# Picking a candidate from crystals of space group P-4m2 that contain phosphorus by Debye temperature

The question is which of 10 crystals of space group P-4m2 that contain phosphorus has a Debye temperature of 273.23 K, within 10.00 K. We calculate the Debye temperature one candidate at a time with PET-MAD-S 1.6 in UPET 0.3.1.

The table gives the mean atomic mass of each candidate, which is known in advance.

```
candidate    mean atomic mass (u)
Ga2SbP                         73
GaBP2                          36
Ga2PN                          46
Al2AsP                         40
ZnPbP2                         84
GaAlP2                         40
Al2In4Sb4PN                    87
In2AsP                         84
AlGa3P4                        45
In2SbP                         96
```

The choice is guided by earlier results for crystals of space group P-4m2 that contain phosphorus, where a higher mean atomic mass usually came with a lower Debye temperature.

1. First up is In2SbP, with a Debye temperature of 228.87 K.
2. Since the value is too low, we try Al2In4Sb4PN, which has a lower mean atomic mass of 87 u. Result: 243.84 K.
3. The straight line through the two most recent results hits the target at about 69 u in mean atomic mass. Nearest remaining is Ga2SbP, at 73 u, giving 312.02 K.
4. Too high. Next is ZnPbP2, whose mean atomic mass is higher at 84 u, and it gives 270.75 K.

This crystal fits the requirement, which wraps up the search after four runs.